### Finding a wanted ionisation energy among films that contain antimony

Among 15 films that contain antimony, we look for an ionisation energy of 4.97 eV, with a tolerance of 0.05 eV. The ionisation energy is calculated with PBEsol in Quantum ESPRESSO, one crystal after another. Here are the band gaps of the candidates, from calculations done before.

| candidate | crystal structure | film | band gap (eV) |
|---|---|---|---|
| Ga3SbAs2(010) | Cc | 3.6 Å | 1.50 |
| Al2InSbAs2(100) | Imm2 | 8.4 Å | 0.89 |
| AlGa4Sb2As3(11-20) | R3m | 4.1 Å | 1.37 |
| Ga5Sb3As2(11-20) | R3m | 4.2 Å | 1.10 |
| Al2SbAs(11-20) | P3m1 | 8.4 Å | 1.28 |
| Al2GaInSb4(11-20) | R3m | 11.0 Å | 0.49 |
| SrSb2O6(10-11) | P-31m | 7.0 Å | 2.27 |
| Na2Mg2SbAs(110) | Pmma | 9.0 Å | 0.90 |
| KSbO2(001) | C2/c | 9.2 Å | 1.94 |
| Al2GaSbAs2(11-20) | P3m1 | 4.1 Å | 1.59 |
| Al4SbAs3(10-10) | – | 14 Å, Sb at the surface | 0.65 |
| Ga3InSbAs3(010) | Cm | 10.4 Å | 0.62 |
| GaInSbP(11-20) | R3m | 8.4 Å | 0.84 |
| Al3Ga2Sb4As(11-20) | R3m | 4.3 Å | 1.31 |
| KCdSb(100) | P4/nmm | 4.8 Å | 0.54 |

Among films that contain antimony, a larger band gap has in earlier results mostly gone with a higher ionisation energy, and we use this to pick the next candidate. The first candidate is SrSb2O6(10-11), and its ionisation energy comes out as 6.66 eV. This is too high, so we go to a crystal with a smaller band gap: Al2SbAs(11-20), whose band gap is 1.28 eV. It gives 5.18 eV. A linear estimate from the last two results places the target near a band gap of 1.14 eV. The closest remaining candidate is Ga5Sb3As2(11-20), with 1.10 eV. It gives 4.98 eV. This is the crystal we were after, which ends the search after three runs.